The question is which strain along [11-20] under uniaxial stress gives AlAgS2 (P3m1) a volume per atom of 17.97 Å³, allowing 0.01 Å³. It is settled by AM05 calculations in VASP. Runs exist for -1, -0.5, 0, +0.5 and +1 % only.

The search begins at 0 %, with a result of 17.92 Å³. The value so far is too low. Since stretching a crystal usually gives it more volume, the next setting is +1 %, on the side this points to. It gives 18.01 Å³. Drawing a straight line through the two latest results puts the target near +0.56 %. At +0.5 %, the nearest setting, the result is 17.97 Å³. The search is complete after three runs, since the result lies within the tolerance.

In the table that follows, each run is given in the order it was carried out.

```json
[
  {"strain (%)": 0, "volume per atom (Å³)": 17.92},
  {"strain (%)": 1, "volume per atom (Å³)": 18.01},
  {"strain (%)": 0.5, "volume per atom (Å³)": 17.97}
]
```